### Picking a candidate from crystals that contain fluorine by minimum direct gap

Which of these 14 crystals that contain fluorine has a minimum direct gap of 1.414 eV, to within 0.200 eV? We find out by calculating candidates one after another with LDA (VWN) in FLEUR MaX-R8.1. Before these calculations, the structures were relaxed with a different method, PBE. For reference, the known values of mean atomic mass are:

```
candidate          mean atomic mass (u)
Cs2CdHgF6 (Fm-3m)                 69.28
InF3 (R-3c)                       42.95
MgPb2F6 (P-3m1)                   61.41
Ca2MgF6 (P-3m1)                   24.27
LuYSe2F2 (R-3m)                   76.64
ScF3 (ReO3 type)                  25.49
Ca3PbF8 (Pm-3m)                   39.95
BaZnPF (P4/nmm)                   63.17
Sr3PbF8 (Cmmm)                    51.84
InF3 (ReO3 type)                  42.95
GaF3 (R-3c)                       31.68
Ca3PbF8 (Cmmm)                    39.95
Sr3PbF8 (Pm-3m)                   51.84
RbF (rock salt)                   52.23
```

Among crystals that contain fluorine, those with a higher mean atomic mass mostly have a smaller minimum direct gap, judging by earlier results. That shapes which candidate we try.

We start with Ca2MgF6. Its minimum direct gap is 6.488 eV.

Above target, so on to Cs2CdHgF6, where the mean atomic mass is higher (69.28 u). It gives 1.518 eV.

This is the crystal we were looking for, so the search stops after two runs.